# Finding a target band gap among crystals that contain phosphorus

Which of 16 crystals that contain phosphorus has a band gap of 7.664 eV, within 0.200 eV? The band gap is calculated with revPBE in ABINIT 10.8.3, one candidate at a time. A separate relaxation with PBE gave the crystal structures used here. For all candidates, the mean atomic mass is known in advance. It is given below.

| candidate | mean atomic mass (u) |
|---|---|
| AlGa5As5P (P3m1) | 65.10 |
| Al2AsP (R3m) | 39.96 |
| GaAlP2 (Ima2) | 39.66 |
| Al5AsP4 (I-4) | 33.37 |
| AlBSbP (Pmm2) | 47.63 |
| BPO4 (I-4) | 17.63 |
| CsCrP2Se7 (C2) | 72.70 |
| GaP (zinc blende) | 50.35 |
| Ga2In2Sb3P (C2) | 95.67 |
| Al3GaP4 (P-43m) | 34.32 |
| AlPO4 (I-4) | 20.33 |
| Ga2In2Sb2AsP (P1) | 89.81 |
| GaAlP2 (F-43m) | 39.66 |
| GaPO4 (I-4) | 27.45 |
| GaInAsP (P3m1) | 72.61 |
| Ga2In2SbAs2P (C2) | 83.96 |

The choice follows a trend seen in earlier results for crystals that contain phosphorus. Those with a higher mean atomic mass mostly have a smaller band gap. First comes AlPO4. Its result is 5.918 eV. This is too low. So a crystal with a lower mean atomic mass is next: BPO4, with a mean atomic mass of 17.63 u. It gives 7.529 eV. This meets the target of 7.664 eV, so the search ends here.